The aim is to find the strain along [001] under uniaxial stress at which Mo3Sb7 (Im-3m) has a uniaxial stress of 1.2 GPa, to within 0.2 GPa. Calculations use r2SCAN in VASP 6.6.1. Runs are possible only at -2, -1, +1 and +2 %.

We start at -1 %. The result is -1.2 GPa. The value so far is too low. Since more stretching needs more tensile stress, the next setting is +1 %. It gives 1.1 GPa. This lies within the tolerance. The search stops here, after two runs.